## Screening crystals of two elements for a target density

To find a crystal among 12 crystals of two elements whose density equals 6.338 g/cm³ within 0.200 g/cm³, we calculated the density candidate by candidate using r2SCAN+D3(BJ) in GPAW 26.7.0.

The table below gives the known mean atomic mass for every candidate.

| candidate | structure | mean atomic mass (u) |
|---|---|---|
| FeGe2 | I4/mcm | 67.03 |
| InPd | rock salt | 110.62 |
| SnSe2 | CdI2 type | 92.22 |
| ZnS | wurtzite | 48.72 |
| BaCu | rock salt | 100.44 |
| CO2 | I-42d | 14.67 |
| SnO2 | rutile | 50.24 |
| SbAs | R3m | 98.34 |
| CdSe | wurtzite | 95.69 |
| SiC | wurtzite | 20.05 |
| PtSe2 | CdI2 type | 117.67 |
| GaN | wurtzite | 41.87 |

Earlier results for crystals of two elements show that those with a higher mean atomic mass mostly also have a higher density, and this trend guided the choice among the candidates. The first candidate, GaN, gives a density of 6.003 g/cm³. The value falls short of the target, and we therefore selected ZnS, whose mean atomic mass of 48.72 u is higher. Its calculation gives 4.227 g/cm³. Unexpectedly in light of the rule of thumb, ZnS brings the value further from the target, implying that more than the mean atomic mass is involved. We then continued the search. As the value lies below the target, the search continued with SnSe2, which has a higher mean atomic mass of 92.22 u and gives 5.798 g/cm³. A straight line through the last two results puts the target at a mean atomic mass of about 107.17 u. Of those left, InPd comes nearest (110.62 u), and it gives 9.324 g/cm³. A straight line through the last two results puts the target at a mean atomic mass of about 95.04 u. Of the candidates left, CdSe comes nearest, with 95.69 u. It gives 5.597 g/cm³. Going by a linear estimate through the last two results, the target lies at a mean atomic mass near 98.66 u. Among the remaining crystals, SbAs is closest with 98.34 u, and it gives 6.369 g/cm³. This crystal is therefore the one sought, and the search ended after six runs.